We want to find the strain along [100] under uniaxial stress that brings the volume per atom of GeSnO4 (Pmn2_1) to 10.857 Å³, give or take 0.006 Å³, using PBEsol in VASP. Runs can be done at -2, -1, 0, +1 and +2 %, but not at any setting in between or beyond.

A first calculation at 0 % yields 10.792 Å³. So far the value is too low. Since stretching a crystal usually gives it more volume, the next setting to try is +2 %, which gives 10.857 Å³. This result is close enough, so no further runs are needed.